A search among crystals that contain scandium for a chosen mean nearest-neighbour distance

The task here is to find, among 12 crystals that contain scandium, a crystal whose mean nearest-neighbour distance is 2.2878 Å within 0.0100 Å. Each candidate is calculated in turn with SevenNet-l3i5+D3(BJ) in SevenNet 0.13.0.

The table below gives the mean atomic mass of each candidate, which is known beforehand.

| candidate | mean atomic mass (u) |
|---|---|
| ScNbPb2O6 (Amm2) | 65 |
| ScAlInN3 (Imm2) | 38 |
| Y2ScInF12 (I-42m) | 35 |
| ScAuO2 (R-3m) | 68 |
| Sc2TiGeO7 (Cmc2_1) | 29 |
| YSc2In3N6 (C2/m) | 51 |
| ScInN2 (C2/m) | 47 |
| ScAl2BiO6 (I-42m) | 40 |
| La2Sc2N3F3 (Pm) | 47 |
| YSc2AlO6 (P-6m2) | 30 |
| ScGaO3 (P3m1) | 33 |
| YScAl2N4 (P4mm) | 30 |

The search is guided by a trend seen in earlier results for crystals that contain scandium, namely that those with a higher mean atomic mass mostly also have a larger mean nearest-neighbour distance. The search opens with YSc2AlO6, which gives 2.0218 Å. This is too low, so the next candidate should have a higher mean atomic mass. We take YSc2In3N6, with a mean atomic mass of 51 u, and obtain 2.2810 Å. This value lies within the tolerance of the target, so this crystal is the one we were looking for.